A band gap of 7.25 eV, to within 0.20 eV, is the aim of a search among 11 crystals that contain oxygen. Candidates are calculated one at a time with HSE06@PBE in GPAW. Prior to these calculations, the structures had been relaxed with r2SCAN.

For every candidate, the mean atomic mass is already available, as listed below.

| candidate | structure | mean atomic mass (u) |
|---|---|---|
| SiO2 | Cmcm | 20.03 |
| SiO2 | I4/mmm | 20.03 |
| Si2GeO6 | C222 | 24.98 |
| Cs2K3AgTeO2 | P-4m2 | 72.29 |
| CaSnO3 | cubic perovskite | 41.36 |
| HfGeSn2O8 | Pmmm | 51.38 |
| LaCO | C2/m | 55.64 |
| HfSi2GeO8 | C222 | 36.27 |
| NaBiO3 | C2/m | 55.99 |
| CsAlSiO4 | P6_3 | 36.00 |
| MgHfCdGeO6 | R3 | 48.38 |

Among crystals that contain oxygen, a smaller band gap is mostly seen where the mean atomic mass is higher, according to earlier results. This guides the selection.

A band gap of 3.58 eV is obtained for the first candidate, CaSnO3.

As the value is too low, SiO2 (Cmcm) is calculated next, its mean atomic mass being lower at 20.03 u. The result is 7.25 eV.

The crystal sought is thus found after two runs.